## Adjusting biaxial strain in the (100) plane to reach a target density in Ba2VSbO6 (P4/mmm)

Target for this series: a density of 6.74 g/cm³ for Ba2VSbO6 (P4/mmm), within 0.02 g/cm³, by adjusting the biaxial strain in the (100) plane. Calculations are done with PBE in the unnamed plane-wave code. Calculations could be carried out only at the following settings: -3, -2, -1 and 0 %.

The initial run at 0 % returned 6.54 g/cm³.

It is known that stretching a crystal usually lowers its density. As the present value is too low, the search moved to -1 %, which gave 6.62 g/cm³.

The direction was correct but the step too small. Continuing to -3 % gave 6.79 g/cm³.

According to a linear estimate based on the last two runs, the target lies at about -2.4 %. The nearest possible setting is -2 %, and it gave 6.71 g/cm³.

The target of 6.74 g/cm³ is bracketed by the results for -3 % and -2 %, which are neighbours among the available settings. Both miss the tolerance, so no setting is accepted. The result for -2 % is the closest, at 6.71 g/cm³. By linear interpolation the target would be reached at about -2.4 %.